Finding the biaxial strain in the (0001) plane that gives BaO (NiAs type) a chosen maximum zone-centre phonon frequency without LO shift

Calculations with PBE in VASP 6.6.1 seek the biaxial strain in the (0001) plane at which the maximum zone-centre phonon frequency without LO shift of BaO (NiAs type) equals 418.80 cm⁻¹, within 0.70 cm⁻¹. Calculations are available only at -1, -0.5, 0, +0.5 and +1 %.

The search starts at 0 %. This gives 412.04 cm⁻¹.
This falls short of the target. A second run is needed to find the direction. At +0.5 %, the value is 408.68 cm⁻¹.
A straight line through the last two runs reaches the target at about -1.01 %. The nearest available setting is -1 %. It gives 418.93 cm⁻¹.
The value is within the tolerance of the target, so the search stopped.